One candidate at a time, HSE03 calculations in VASP are used to find which of 9 crystals of space group P-4m2 reaches a minimum direct gap of 3.9 eV, to within 0.1 eV. Relaxation of the structures had been done with PBEsol in advance. For every candidate the mean atomic mass is known beforehand. It is given below.

| candidate | mean atomic mass (u) |
|---|---|
| ScAlN2 | 24.99 |
| GaInN2 | 53.14 |
| GaInAs2 | 83.60 |
| SiGe3 | 61.49 |
| GaAlAs2 | 61.64 |
| GaInSb2 | 107.02 |
| ScTaO4 | 48.32 |
| GaAlSb2 | 85.06 |
| GaInP2 | 61.62 |

The selection was guided by earlier results for crystals of space group P-4m2, according to which those with a higher mean atomic mass mostly have a smaller minimum direct gap.

First run, GaInN2: minimum direct gap 1.2 eV. Too low. Next is ScAlN2, whose mean atomic mass is lower (24.99 u). Result: 4.0 eV. The crystal sought is therefore this one. No further candidates were examined.